Our goal: tune the pressure until the density of In3Ni2Au (Cccm) comes to 9.61 g/cm³, to within 0.03 g/cm³. Each run is a SevenNet-l3i5 calculation done in SevenNet. The settings we can run are 0, 2.5, 5 and 7.5 GPa, and those are the only ones available to us.

At 0 GPa, our first calculation comes out at 9.37 g/cm³. The result is too low. It helps to recall that pressure raises the density. Following that, we try 2.5 GPa, which gives 9.59 g/cm³. That falls within the tolerance, so we are done.